For MoSnS4 (P-6m2), the question is what biaxial strain in the (0001) plane gives a strain normal to the plane of 0.5 %, within 0.1 %. Runs at different settings were calculated in GPAW with LDA. Calculations can only be carried out at the following settings: -2, -1, +1 and +2 %.

At +2 %, the first calculation gives -1.0 %. The current result is too low. From physics it is known that a crystal that is stretched in a plane usually gets thinner across it. Following this, the next run used +1 % and gave -0.6 %. The last two results suggest, using a straight line, that the target lies at about -1.8 %. The run at -2 %, the nearest available setting, gives 1.0 %. A linear estimate from the last two runs gives about -1.1 %. The next run is therefore made at -1 %, the nearest available setting, and gives 0.5 %. Since this lies within the tolerance, no further runs are needed.

The following table gathers every run from this section, listed in the order they were made.

| strain (%) | normal strain (%) |
|---|---|
| 2 | -1.0 |
| 1 | -0.6 |
| -2 | 1.0 |
| -1 | 0.5 |